**Target volume per atom of SiC (zinc blende) and the corresponding share of C replaced by Ge**

A volume per atom of 17.93 Å³, within 0.50 Å³, was sought for SiC (zinc blende) by varying the share of C replaced by Ge. All runs were performed with PBEsol in the unnamed plane-wave code. Calculations can be performed only at the following settings: 0, 25, 50, 75 and 100 %.

Initially, a value of 14.91 Å³ was obtained at 50 %. As the value was too low and the direction of change was not yet known, a second run was made at 25 %. It gave 12.59 Å³. By a linear estimate, the target is reached at about 83 %. The run at the nearest setting, 75 %, yielded 17.92 Å³. This result is within the tolerance, so the search was concluded.